# Search among crystals that contain iron for a given volume per atom

Task: among 13 crystals that contain iron, find one with a volume per atom of 10.2 Å³, within 0.3 Å³. Method: PBE+U. Program: VASP. One candidate per run.

Each candidate's mean atomic mass is already available:

| candidate | mean atomic mass (u) |
|---|---|
| Sr4Fe6O13 (Fmm2) | 38.8 |
| TbErFe2O6 (P1) | 53.4 |
| MnFePtO4 (Imma) | 52.8 |
| V4Mn3Fe2O18 (P-1) | 28.5 |
| KZn3FeF9 (P-6c2) | 33.0 |
| Fe3NiO6 (Pc) | 32.2 |
| EuAl6Fe6 (Immm) | 49.9 |
| Be3Fe8CoO16 (P-4m2) | 28.2 |
| SrFe2Ge2O7 (Cmcm) | 38.0 |
| MnCr4FeO8 (Imm2) | 31.9 |
| CdFe2GeO5 (P2_1/m) | 41.9 |
| Sr3FeRuO7 (I4mm) | 44.3 |
| Fe4SiO8 (P-1) | 29.2 |

Among crystals that contain iron, a higher mean atomic mass mostly goes with a larger volume per atom, according to earlier results. We use this to choose the next candidate. KZn3FeF9 is calculated first. The volume per atom is 18.3 Å³. The result is too high. Next is a crystal with a lower mean atomic mass: Be3Fe8CoO16, with 28.2 u. It gives 9.9 Å³. It matches 10.2 Å³ within the tolerance. The search ends with this crystal.